## Density of WSe2 (P6_3/mmc) as a function of strain along [0001] under uniaxial stress

Aim: find the strain along [0001] under uniaxial stress at which WSe2 (P6_3/mmc) has a density of 10.36 g/cm³, within 0.02 g/cm³. Method: GFN1-xTB, run in tblite. The available settings are -3.6, -2.4, -1.2 and 0 %, and no others.

First run at 0 %: the result is 10.04 g/cm³. The value so far is too low. Since stretching a crystal usually lowers its density, the next setting is -2.4 %, on the side this points to. It gives 10.25 g/cm³. A straight line through the last two runs reaches the target at about -3.7 %. The nearest available setting, -3.6 %, gives 10.35 g/cm³. That is within the tolerance, so the search ends here.

Table of runs, in order of calculation.

```
strain (%)  density (g/cm³)
0                     10.04
-2.4                  10.25
-3.6                  10.35
```